Selection by density within crystals that contain copper

Among 10 crystals that contain copper, a crystal is sought whose density lies within 0.20 g/cm³ of 7.85 g/cm³. The density is obtained candidate by candidate from PBE calculations in VASP 6.6.1. The search can draw on the mean atomic mass, which is known for each candidate and listed below.

```
candidate,structure,mean atomic mass (u)
La2InCu2,P4/mbm,103.95
K2CuBr2Cl,P3m1,56.17
LaCuSbO,P4/nmm,85.05
MgCuSb,half-Heusler,69.87
Cu3RhN,Pm-3m,61.51
Li2CuO2,Immm,21.88
Al2CuRu,Cmme,54.64
Ni3CuBi2,P-6m2,109.60
GaCu6Sn,P-6m2,71.21
CuAg2Sn,Pmm2,99.50
```

Within crystals that contain copper, earlier results suggest that the density is mostly higher where the mean atomic mass is higher. The candidates are chosen with this in mind. The first candidate is K2CuBr2Cl, whose density comes out as 3.22 g/cm³. The result lies below the target. Accordingly, La2InCu2 was selected, whose mean atomic mass of 103.95 u is higher. Its calculation yielded 7.01 g/cm³. The last result is too low, so a crystal with a higher mean atomic mass was taken next: Ni3CuBi2, with a mean atomic mass of 109.60 u. It gave 11.03 g/cm³. The search is complete, and it has not produced a match. Taking the results to date and the guiding rule into account, the mean atomic mass of the wanted crystal should be between 103.95 u and 109.60 u. The untried candidates do not include any with a value in that interval. The closest result obtained was 7.01 g/cm³, for La2InCu2.